At which biaxial strain in its plane does the maximum zone-centre phonon frequency without LO shift of GaInSe2 (single layer) reach 257 cm⁻¹, within 1 cm⁻¹? Calculations with PBEsol in VASP 6.6.1 are used to answer this. Calculations are available at 0, +1.2, +2.4 and +4.8 % and at no other settings.

At 0 %, the starting point, the result is 267 cm⁻¹.

The first run was placed at one end of the range of settings, and its result came out too high. Only settings on one side are left to try, so the search moves to +2.4 %, which gives 257 cm⁻¹.

This lies within the tolerance of the target, and the search ends after two runs.